Which of 11 crystals that contain chlorine has a maximum zone-centre phonon frequency without LO shift of 199 cm⁻¹, within 2 cm⁻¹? To answer this, the maximum zone-centre phonon frequency without LO shift is computed for each candidate in turn, with GFN1-xTB in tblite.

For each candidate, the mean atomic mass is known in advance. The values are:

```
candidate  structure  mean atomic mass (u)
CuAgCl2          R3m                    61
NaAg3Cl4       P-43m                    61
CuAg3Cl4        R-3m                    66
Ag5AuCl6          R3                    79
ZnAg6Cl8       Fm-3m                    66
AgCl        wurtzite                    72
CuAg3Cl4       P-43m                    66
Ag2BrCl       P4/nmm                    83
Cu2ICl          R-3m                    72
Cu3AuCl4      I4/mmm                    66
Ag2ICl          R-3m                    95
```

The choice was guided by a trend found in earlier results for crystals that contain chlorine: where the mean atomic mass is higher, the maximum zone-centre phonon frequency without LO shift is mostly lower.

For the first candidate, Ag5AuCl6, the maximum zone-centre phonon frequency without LO shift comes out as 230 cm⁻¹. The value exceeds the target. The next candidate therefore has a higher mean atomic mass: Ag2ICl, at 95 u, which gives 163 cm⁻¹. A linear estimate based on the two most recent results suggests a mean atomic mass near 86 u. Calculated next is Ag2BrCl, the nearest remaining at 83 u, giving 200 cm⁻¹. Its value lies within the tolerance, and it is thus the crystal sought.